This search targets a transverse speed of sound of 2.051 km/s (within 0.020 km/s) for CaHg (CsCl type) by varying the share of Hg replaced by Cd. All runs use PET-OMAD-S in UPET. Only the settings 0, 33.3, 66.7 and 100 % could be computed, so the answer has to be chosen from among them.

I start at 33.3 % and obtain 1.758 km/s.

Since the result is too low and one run does not indicate the direction, I add a run at 0 %, which gives 1.687 km/s.

As the last step moved away from the target, the next run is at 100 %, on the other side. The result is 2.045 km/s.

The result agrees with 2.051 km/s within the tolerance, which concluded the search. In total I made three runs.